Locating the shear strain between [11-20] and [1-100] at which MnPSe3 (R-3) reaches a target mean nearest-neighbour distance

Calculations with rev-vdW-DF2 in VASP 6.6.1 determine the shear strain between [11-20] and [1-100] at which MnPSe3 (R-3) has a mean nearest-neighbour distance of 2.3167 Å, to within 0.0005 Å. The available settings are limited to 0, +1.5, +3 and +4.5 %.

Starting at 0 %, the calculation gives 2.3195 Å.

Run one sat at the edge of the available settings and came out too high. With one side left to search, +1.5 % is next. Result: 2.3164 Å.

The target was 2.3167 Å. This result is within tolerance, and the search stops here.